### Selecting from crystals of three elements by density

Our task is to find, among 10 crystals of three elements, a crystal whose density is 7.31 g/cm³, within 0.30 g/cm³. Each candidate is calculated in turn with PW91, using VASP.

Before any calculation, we already know the mean atomic mass of each candidate, as listed below.

| candidate | structure | mean atomic mass (u) |
|---|---|---|
| RbBiO3 | cubic perovskite | 68.49 |
| BaSnO3 | cubic perovskite | 60.81 |
| CaRuO3 | cubic perovskite | 37.83 |
| ScAlN2 | P-4m2 | 24.99 |
| TiMoC2 | P3m1 | 41.96 |
| ScAlO3 | cubic perovskite | 23.99 |
| WBiAs | Pmn2_1 | 155.91 |
| CaCdO2 | P4/mmm | 46.12 |
| WMoSi | R3m | 102.62 |
| ZrPtSi2 | Pmc2_1 | 85.62 |

A useful guide comes from earlier results for crystals of three elements. Those with a higher mean atomic mass mostly have a higher density, so we pick candidates with this in mind.

Our first candidate, TiMoC2, has a density of 6.53 g/cm³. We fall short of the target, so the next candidate is BaSnO3, with a higher mean atomic mass of 60.81 u. Its result is 6.89 g/cm³. A linear estimate from the last two results points to a mean atomic mass of about 82.80 u. Of those left, ZrPtSi2 is nearest at 85.62 u. It gives 8.43 g/cm³. By a straight-line estimate, we want a mean atomic mass of about 67.58 u. The remaining candidate closest to this is RbBiO3, at 68.49 u, and it gives 6.93 g/cm³. After four runs, the search ends without a match. Taken together, the results so far and the rule that guided the search place the wanted crystal at a mean atomic mass between 68.49 u and 85.62 u, yet none of the untried candidates falls in that range. The closest result was that of RbBiO3, at 6.93 g/cm³.